Target: a lattice parameter c of 16.7240 Å for SiSnC2 (R3m), with a tolerance of 0.0200 Å. The setting to vary is the share of Si replaced by Ge, and the calculations use PBE in VASP. Only the settings 0, 33.3, 66.7 and 100 % are available, so the search is limited to these values.

First setting: 33.3 %. Result: 16.6159 Å.

This falls short of the target. A second run at 66.7 % shows how the value responds, giving 16.7302 Å.

That is within the tolerance, and the search ends after two runs.

Interpolated between the results, the setting for exactly 16.7240 Å is about 64.9 %.